Using PET-OMAD-S in UPET, I searched for the share of Nb replaced by Ta at which NbN (I4_1md) has a lattice parameter c of 10.3005 Å, to within 0.0010 Å. The available runs cover 0, 25, 50, 75 and 100 % and nothing in between.

The run at 100 % comes out at 10.2709 Å. My first run used a setting at one end of the available range, and the value came out too low. That left only the settings on one side. I ran 75 % next, and it gave 10.2796 Å. The linear estimate from the last two points is 15 %. I take 25 % as the nearest available setting. It gives 10.2944 Å. From a straight line through the last two runs I expect the target near 4 %, so I go to 0 %, the closest available. The result is 10.3004 Å. This lies close enough to the target of 10.3005 Å, and I stopped after four runs.